### Tuning the density of GaInAsP (Cm) by varying the biaxial strain in the (010) plane

Here it is shown how the biaxial strain in the (010) plane can be found at which the density of GaInAsP (Cm) equals 4.82 g/cm³ to within 0.01 g/cm³. Each run is a calculation with PET-OMat-S in UPET. Runs are restricted to a fixed set of settings, namely -3, -2, -1 and 0 %.

The first run is made at 0 %, and a value of 4.80 g/cm³ is obtained.
So far the result is too low. It is known that stretching a crystal usually lowers its density. Accordingly, −1 % is tried next, and 4.86 g/cm³ is obtained.
The target of 4.82 g/cm³ lies between the results for the neighbouring settings −1 % and 0 %, but neither result is within the tolerance. No setting meets the target. The closest is 0 %, with 4.80 g/cm³. A straight line between the two results reaches the target at about −0.3 %.